PBEsol calculations in VASP are used to find the strain along [010] under uniaxial stress at which TaNbO4 (Pmmm) has a transverse strain of −0.337 %, to within 0.040 %. The available settings are -2.4, -1.2, +1.2 and +2.4 %, and no runs can be made at other values.

The first run, at +2.4 %, gives −0.478 %.

So far the result is too low. Because a crystal that is stretched in one direction usually shrinks across it, the search moves to +1.2 %. The result there is −0.259 %.

No available setting is within the tolerance. Between the neighbouring settings +1.2 % and +2.4 % the result passes −0.337 %, but neither value is near enough. +1.2 % is closer and gives −0.259 %. Drawing a straight line between the two results gives about +1.6 % as the crossing point.